Among 12 crystals of three elements, we seek one whose effective hole mass equals 1.81 mₑ within 0.07 mₑ. The effective hole mass is computed with SCAN in VASP, for a single candidate per run. The calculations used structures that had first been relaxed with r2SCAN.

For each candidate, the minimum direct gap is known from previous calculations, as listed here.

```
candidate	structure	minimum direct gap (eV)
Si5SnN8	Pm	3.6
K2SnAs2	Ibam	1.4
ZrGeO4	P2_1/c	3.1
Rb2SnAs2	Ibam	1.4
LuInO3	R-3c	1.9
Cs2SnAs2	Ibam	1.5
Zn2CdS3	I-4m2	2.1
ZrHfO4	Pc	4.7
ZrTi3O8	P2	3.2
LaSc3S6	Imm2	1.4
InBN2	R3m	1.1
TiSi2O6	C222	4.7
```

For crystals of three elements, earlier results indicate that the effective hole mass is mostly larger when the minimum direct gap is larger. The next candidate is chosen with this in mind.

The first calculation, for LaSc3S6, gives 0.63 mₑ.

The value falls short of the target. A candidate with a larger minimum direct gap is Si5SnN8 (3.6 eV), and its result is 1.22 mₑ.

We are below the target and go to a larger minimum direct gap: the calculation for ZrHfO4, with a minimum direct gap of 4.7 eV, yields 1.82 mₑ.

Hence this crystal is the one we set out to find, and the search ends.